### Searching crystals that contain magnesium for a target maximum zone-centre phonon frequency without LO shift

The question is which of 10 crystals that contain magnesium has a maximum zone-centre phonon frequency without LO shift of 602 cm⁻¹, within 20 cm⁻¹. We calculate the maximum zone-centre phonon frequency without LO shift one candidate at a time with PBEsol in Quantum ESPRESSO 7.5.

Earlier calculations give the following volume per atom for each candidate.

```
candidate      structure  volume per atom (Å³)
MgPbSeS              R3m                  22.9
MgSiO3               R-3                   8.9
MgBe2As2           P-3m1                  15.7
Na2MgZnAs2         P-4m2                  21.1
MgZnO2             I-42d                  11.8
Mg5ZnO6             P31m                  11.9
Mg3TeSeS            P3m1                  27.1
Rb2MgC2O6           R-3m                  13.0
RbMg2AsSe          I-4m2                  31.8
MgNiAs      half-Heusler                  15.6
```

Earlier results for crystals that contain magnesium show that a larger volume per atom mostly goes with a lower maximum zone-centre phonon frequency without LO shift. We use that to guide the choice. For the first candidate, MgNiAs, the maximum zone-centre phonon frequency without LO shift is 289 cm⁻¹. Below target, so on to MgSiO3, where the volume per atom is smaller (8.9 Å³). It gives 774 cm⁻¹. Linear estimate from the last two results: a volume per atom of about 11.3 Å³. Among the candidates left, MgZnO2 (I-42d) is closest (11.8 Å³) and gives 542 cm⁻¹. Summary of where the search ended: after three runs, the results and the guiding rule point to a volume per atom between 8.9 Å³ and 11.8 Å³. None of the candidates we have not yet tried sits in that window. For reference, the nearest value we found was 542 cm⁻¹, for MgZnO2 (I-42d).